Locating the strain along [001] under uniaxial stress at which In (I4/mmm) attains a prescribed Fermi velocity

For In (I4/mmm), the aim is to find the strain along [001] under uniaxial stress at which the Fermi velocity comes to 15.56 ×10⁵ m/s within 0.01 ×10⁵ m/s. Calculations with AM05, carried out in Elk 10.4.9, settle the matter. The crystal structures used here had been relaxed beforehand with r2SCAN. The calculations, however, can be carried out only at the settings 0, +1, +2 and +3 %, and the answer must therefore be sought among these values.

We begin at 0 %, where the calculation gives 15.64 ×10⁵ m/s. The search began at an end of the available settings, where the result proved too high. With every remaining option on the opposite side, the natural next step was +1 %, and it produced 15.56 ×10⁵ m/s. With this value inside the tolerance, the search comes to an end.